Using SIESTA with LDA, runs at several settings were made to find the share of Sb replaced by Bi at which the density of V3Sb2 (R-3m) is 9.56 g/cm³, within 0.10 g/cm³. Only the settings 0, 25, 50, 75 and 100 % were available for the runs.

A first run was made at 25 % and gave 8.49 g/cm³. As the value so far is too low and one run gives no direction, a second calculation at 0 % was carried out, with the result 7.72 g/cm³. From a linear estimate based on the last two runs, the target should be reached at about 60 %. Running at the nearest available setting, 50 %, gives 9.23 g/cm³. The last step went in the right direction but not far enough, so the next run was made further on at 75 %, which gives 9.86 g/cm³. Neither 50 % nor 75 % meets the tolerance, although the target of 9.56 g/cm³ lies between their results and the two settings are neighbours. The closest result is 9.86 g/cm³, from 75 %. Drawing a straight line between both results gives about 63 % for the target.